### Finding the strain along [001] under uniaxial stress for a target density in Bi2SeO2 (I4/mmm)

This run series determines the strain along [001] under uniaxial stress at which the density of Bi2SeO2 (I4/mmm) reaches 9.362 g/cm³, within 0.010 g/cm³. Each run is a MACE-MPA-0+D3(BJ) calculation in MACE 0.3.16. Runs are possible only at the following settings: 0, +1.5, +3 and +4.5 %.

The search starts at 0 %. The result is 9.510 g/cm³. The value so far is too high. Since stretching a crystal usually lowers its density, the next setting is taken from the side this points to. That setting is +1.5 %. It gives 9.436 g/cm³. The last two results define a straight line. This line meets the target at about +3.0 %. The next run uses the nearest setting, +3 %, and gives 9.361 g/cm³. The target of 9.362 g/cm³ is reached within the tolerance. The search stops after three runs.